Using VASP 6.6.1 with PBEsol, I looked for the pressure at which the mean nearest-neighbour distance of Ti2SnPb3O9 (Cmmm) came to 2.0822 Å, allowing a deviation of 0.0007 Å. I was limited to runs at 0, 1.5, 3 and 4.5 GPa, so no intermediate settings were tried.

Starting at 4.5 GPa, I got 2.0800 Å.

Since pressure usually brings the atoms closer together and the current value was too low, the next run went to 3 GPa. That run gave 2.0836 Å. Neither 3 GPa nor 4.5 GPa gave a result within the tolerance, although these two neighbouring settings straddled 2.0822 Å. Interpolating linearly between them gave about 3.6 GPa. Of the two, 3 GPa came closest with 2.0836 Å.